### Which of the crystals that contain magnesium has the wanted elastic constant C11

There are 10 crystals that contain magnesium to choose from. We look for one with an elastic constant C11 of 298.29 GPa, within 10.00 GPa, calculating one candidate at a time with r2SCAN+rVV10 in the unnamed code.

Previous calculations supply the mean nearest-neighbour distance for all candidates. They are listed below.

```
candidate,structure,mean nearest-neighbour distance (Å)
MgBe3O4,I-42m,1.69
MgCoO3,R-3,1.88
Mg2ZrTiO6,P4/mmm,2.10
MgSiP2,I-42d,2.32
MgSiAs2,I-42d,2.42
MgH2O2,P-3m1,1.19
Mg3ZnO4,R-3m,2.10
Mg3Al,Cu3Au type,3.08
Mg3Sc,Cu3Au type,3.18
MgGeO3,R-3,1.89
```

Among crystals that contain magnesium, a larger mean nearest-neighbour distance has in earlier results mostly gone together with a lower elastic constant C11. The search draws on this tendency.

Starting with Mg3Al, we obtain 77.84 GPa. The result falls short of the target. We therefore turn to Mg2ZrTiO6, whose mean nearest-neighbour distance of 2.10 Å is smaller. Its value is 292.89 GPa. This meets the target of 298.29 GPa within the tolerance. The crystal sought has been found after two runs.